# Finding a crystal with the wanted transverse speed of sound among crystals of space group P4/mmm

Among 8 crystals of space group P4/mmm, we look for one with a transverse speed of sound of 2.63 km/s, to within 0.05 km/s. Each candidate is calculated in turn, with SevenNet-0 in SevenNet 0.13.0. Earlier calculations give us the mean nearest-neighbour distance of every candidate, listed below.

```
candidate,mean nearest-neighbour distance (Å)
Ba2ZrNbO6,2.2584
Fe3CoNi2,2.5053
SnPbSO2,2.3404
MnFe2NiPt2,2.5824
Y2Al8Co,2.7433
BaSr2Nb3O9,2.2159
Ba2LiAlO4,2.1014
TaW2Mo,2.7771
```

Earlier results give a guide for crystals of space group P4/mmm: when the mean nearest-neighbour distance is larger, the transverse speed of sound is mostly lower. The first candidate, TaW2Mo, comes out at 1.74 km/s. Below the target, so we choose SnPbSO2, whose mean nearest-neighbour distance of 2.3404 Å is smaller, and obtain 2.61 km/s. That matches 2.63 km/s within the tolerance, so this crystal is our answer.